### Tuning the formation energy of Zr3Au (Pm-3n) by share of Zr replaced by Ta

The formation energy of Zr3Au (Pm-3n) is to be brought to -0.1785 eV/atom, within 0.0200 eV/atom, by choosing the share of Zr replaced by Ta. The calculations use GPAW with PBEsol. Calculations can be done at 0, 33.3, 66.7, 83.3 and 100 % and at no other setting.

The first value, obtained at 0 %, is -0.4045 eV/atom. A value that is too low at the outermost setting leaves a single direction open. The search therefore continues with 33.3 % and obtains -0.2951 eV/atom. The last two runs, joined by a straight line, point to about 69 %. At 66.7 %, the nearest setting available, the result is -0.1772 eV/atom. The result lies close enough to -0.1785 eV/atom, so the search stops after three runs.